**Target mean nearest-neighbour distance of InSb (wurtzite): search over strain along [0001] under uniaxial stress**

For InSb (wurtzite), the strain along [0001] under uniaxial stress is varied until the mean nearest-neighbour distance is 2.8310 Å within 0.0020 Å. All runs use r2SCAN in VASP 6.6.1. The settings open to calculation are -2.4, -1.2, 0, +1.2 and +2.4 %, and no others.

The first run, at +2.4 %, gives 2.8455 Å. So far the result is too high, and because stretching a crystal usually moves its atoms apart, the search moves to 0 %: 2.8367 Å. By a straight line through the last two runs, the target lies near -1.6 %. At -1.2 %, the nearest available setting, the result is 2.8298 Å. This is within the tolerance. The search is complete after three runs.